### Finding the pressure that gives Fe2AsBr (P-6m2) a chosen volume per atom

For Fe2AsBr (P-6m2), the question is which pressure gives a volume per atom of 15.4 Å³ within 0.2 Å³. It is answered with PBEsol calculations, run in Quantum ESPRESSO. The choice is limited to 0, 5, 10 and 15 GPa, since these are the only settings at which runs can be made.

The first run, at 0 GPa, gives 16.6 Å³. Here the value is too high, and pressure lowers the volume per atom. This points to 10 GPa as the next setting, which yields 14.4 Å³. The last two results, joined by a straight line, reach the target at about 5.5 GPa. A run at 5 GPa, the nearest setting, gives 15.5 Å³. The target, 15.4 Å³, is reached within the tolerance, so the search ends.